Among 16 crystals that contain tin, the aim is to find one whose mean nearest-neighbour distance is 2.763 Å, within 0.030 Å. Each candidate is calculated in turn with optB86b-vdW using VASP 6.6.1.

The table below gives the mean atomic mass of every candidate, which is known in advance.

```
candidate          mean atomic mass (u)
Si5Sn (Imm2)                         43
SrSi2Sn2 (P-3m1)                     76
TiSnSe3S (Cm)                        73
Zr2Ge2SnC (P3m1)                     76
Ba2ZrSnO6 (Fm-3m)                    58
Fe3SnC (Pm-3m)                       60
Sr3SnO (Pm-3m)                       80
SnSe (Pnma)                          99
SiSn (NiAs type)                     73
ZnSnN2 (P-6m2)                       53
Au5Sn (R32)                         184
WSnS4 (P-3m1)                        72
ZnNiSn2 (P-3m1)                      90
HfSn3O8 (I-42m)                      55
SnS2 (CdI2 type)                     61
TiSnS4 (P-3m1)                       49
```

For crystals that contain tin, earlier results suggest that the mean nearest-neighbour distance is mostly larger where the mean atomic mass is higher. The choice of candidates follows this trend.

First, HfSn3O8 is calculated. Its mean nearest-neighbour distance is 2.034 Å. To bring the value up, a crystal with a higher mean atomic mass is chosen: SnSe, at 99 u. It gives 2.778 Å. This crystal is the one that was looked for, so the search ends after two runs.